Looking for the right maximum zone-centre phonon frequency without LO shift among crystals of space group R-3c that contain oxygen

Which of 12 crystals of space group R-3c that contain oxygen has a maximum zone-centre phonon frequency without LO shift of 762.35 cm⁻¹, within 30.00 cm⁻¹? To find out, we calculate the maximum zone-centre phonon frequency without LO shift with MACE-MPA-0 in MACE 0.3.16, one candidate at a time. From previous calculations, the candidates have these values of mean nearest-neighbour distance:

```
candidate  mean nearest-neighbour distance (Å)
LiNbO3                                  2.0074
ScInO3                                  2.0802
ScMnO3                                  2.0144
LuScO3                                  2.0266
CaCO3                                   1.5154
Ni2O3                                   1.9353
AlBO3                                   1.5010
Mg4PdO6                                 2.0291
ScBO3                                   1.5390
MgCO3                                   1.4639
YFeO3                                   2.0651
YGaO3                                   2.0392
```

Past results for crystals of space group R-3c that contain oxygen point the way, since a larger mean nearest-neighbour distance in these crystals has mostly come with a lower maximum zone-centre phonon frequency without LO shift.

The first candidate is AlBO3, with a maximum zone-centre phonon frequency without LO shift of 1204.39 cm⁻¹. That is too high, so the next pick has a larger mean nearest-neighbour distance: Ni2O3, at 1.9353 Å. It gives 481.73 cm⁻¹. That falls short of the target, which points to a smaller mean nearest-neighbour distance. The choice is ScBO3, with a mean nearest-neighbour distance of 1.5390 Å, and it comes out at 1177.57 cm⁻¹. So the search closes without a find. To reach the target of 762.35 cm⁻¹, the guiding rule and the numbers gathered so far call for a mean nearest-neighbour distance between 1.5390 Å and 1.9353 Å. None of the candidates left to try sits there, and the nearest value we saw was 481.73 cm⁻¹, for Ni2O3.